# The pressure at which In5CuAgSn (P4mm) reaches a desired lattice parameter a

We look for the pressure that brings the lattice parameter a of In5CuAgSn (P4mm) to 3.2340 Å, within 0.0020 Å, using SevenNet-0 calculations in SevenNet 0.13.0. Only the settings 0, 0.5, 1 and 1.5 GPa are available for calculation.

The first run, at 0.5 GPa, gives 3.2370 Å. The current value is too high. It is known that pressure usually shortens the lattice parameters, so the search shifts to 1 GPa and finds 3.2293 Å. The target of 3.2340 Å falls in the gap between neighbouring settings 0.5 GPa and 1 GPa, and both results miss it by more than the tolerance. The search therefore settles on the nearer one, 0.5 GPa, with 3.2370 Å, and notes that a straight line between the two results meets the target at about 0.69 GPa.